Search among crystals of space group R3m that contain nitrogen for a specified minimum optical phonon frequency

A minimum optical phonon frequency of 105.4 cm⁻¹, within 9.0 cm⁻¹, was sought among 11 crystals of space group R3m that contain nitrogen by calculating one candidate at a time with r2SCAN in VASP. For each candidate, the mean nearest-neighbour distance is known from previous calculations and is shown in the table below.

```json
[
  {"candidate": "MgSiN2", "mean nearest-neighbour distance (Å)": 1.78},
  {"candidate": "AlBN2", "mean nearest-neighbour distance (Å)": 1.64},
  {"candidate": "InAlN2", "mean nearest-neighbour distance (Å)": 1.95},
  {"candidate": "GaBN2", "mean nearest-neighbour distance (Å)": 1.65},
  {"candidate": "ScBN2", "mean nearest-neighbour distance (Å)": 1.70},
  {"candidate": "InBN2", "mean nearest-neighbour distance (Å)": 1.70},
  {"candidate": "AlGaB2N4", "mean nearest-neighbour distance (Å)": 1.66},
  {"candidate": "ScInN2", "mean nearest-neighbour distance (Å)": 2.12},
  {"candidate": "B2PN", "mean nearest-neighbour distance (Å)": 1.69},
  {"candidate": "AlInSbN", "mean nearest-neighbour distance (Å)": 2.16},
  {"candidate": "MgGeN2", "mean nearest-neighbour distance (Å)": 1.87}
]
```

Earlier results for crystals of space group R3m that contain nitrogen show that those with a larger mean nearest-neighbour distance mostly have a lower minimum optical phonon frequency. This relation was used to guide the choice of candidates.

First, MgGeN2 was calculated, yielding a minimum optical phonon frequency of 161.9 cm⁻¹. A crystal with a larger mean nearest-neighbour distance was needed after this high value, and InAlN2, at 1.95 Å, was calculated, giving 146.7 cm⁻¹. This result is too high, so a candidate with a larger mean nearest-neighbour distance was taken next: ScInN2, with a mean nearest-neighbour distance of 2.12 Å. It gave 110.2 cm⁻¹. With this, the sought crystal was found after three runs in total.